How I picked one of the crystals that contain lutetium for its density

The question is which of 16 crystals that contain lutetium has a density of 4.98 g/cm³, within 0.30 g/cm³. I calculated the density one candidate at a time with PBEsol in the unnamed plane-wave code.

These are the candidates and their mean atomic mass, which I already had.

| candidate | mean atomic mass (u) |
|---|---|
| LuScV2O8 (I-4m2) | 37.48 |
| LaLu (WC type) | 156.94 |
| LuInPd (P-62m) | 132.07 |
| LuScTa2O8 (Cm) | 59.15 |
| LuS2 (P4/nmm) | 79.70 |
| NaLuRhSb (P4_222) | 105.66 |
| KLuMgH6 (P3m1) | 27.16 |
| LuCoRh (Imma) | 112.27 |
| LuOs3B2 (P6/mmm) | 127.88 |
| Lu2Zn17 (R-3m) | 76.92 |
| LuHO2 (Pmn2_1) | 51.99 |
| LuYO3 (C2/m) | 62.37 |
| Lu4GeSnTe2 (I-4) | 143.30 |
| LuNbO4 (C2/m) | 55.31 |
| KLuTe2 (I4/mcm) | 117.32 |
| LaLuY2O6 (Pm) | 58.77 |

I chose the next candidate using a trend from earlier results: for crystals that contain lutetium, a higher mean atomic mass mostly means a higher density.

1. I began with LuScTa2O8. Its density comes out at 7.66 g/cm³.
2. This is too high, so a crystal with a lower mean atomic mass is next: KLuMgH6, with 27.16 u. It gives 4.51 g/cm³.
3. The straight line through the last two points hits the target around a mean atomic mass of 31.93 u. LuScV2O8 is closest among the rest, with 37.48 u, and gives 5.13 g/cm³.

So this crystal is the answer, after three runs.